To find which of 14 potassium vacancies has a defect formation energy of 2.65 eV within 0.10 eV, candidates are calculated singly with PET-OMat-S in UPET 0.3.1. Below is the outward shift of the neighbours of each candidate, taken from earlier calculations.

```
candidate  crystal structure                                                                            defect  mean outward shift of neighbours (Å)
K2GeAs2                 Ibam                                                       K vacancy, cell of 29 atoms                                 0.020
KBi2             cubic Laves                                                       K vacancy, cell of 23 atoms                                 0.005
KMgAs                 P4/nmm                                                       K vacancy, cell of 23 atoms                                −0.006
RbKSn2O3                R-3m                                                       K vacancy, cell of 27 atoms                                 0.172
KBiF6                   Ia-3                                                       K vacancy, cell of 31 atoms                                 0.052
KSnP                  P6_3mc                                                       K vacancy, cell of 23 atoms                                 0.029
K4Li2AsP                Amm2  K vacancy (site 2 of 2), −3% biaxial strain in the (001) plane, cell of 31 atoms                                −0.134
K2BaSi4                 Ima2                                        K vacancy (10-fold site), cell of 27 atoms                                −0.077
KZnP                P6_3/mmc               K vacancy, −1% biaxial strain in the (0001) plane, cell of 23 atoms                                 0.008
K3Sb                   Fm-3m                                K vacancy (next to 4 K and 4 Sb), cell of 31 atoms                                −0.535
K2SnAs2S6                P-3                                                       K vacancy, cell of 32 atoms                                −0.068
KPb2             cubic Laves                                                       K vacancy, cell of 23 atoms                                −0.053
KNiPS4              P4_2/mnm                                                       K vacancy, cell of 27 atoms                                 0.032
CsK3IBr3               Pm-3m                                                       K vacancy, cell of 31 atoms                                 0.223
```

Earlier data on potassium vacancies show that the defect formation energy is mostly higher where the outward shift of the neighbours is larger. This holds for potassium vacancies and directs the search. The search starts with the K vacancy in KSnP, which gives 1.24 eV. This is too low, so a crystal with a larger outward shift of the neighbours is next: the K vacancy in RbKSn2O3, at 0.172 Å. It gives 1.94 eV. Too low, so the search moves to a larger outward shift of the neighbours. The K vacancy in CsK3IBr3, with 0.223 Å, gives 2.70 eV. This is the crystal sought. The search took three runs.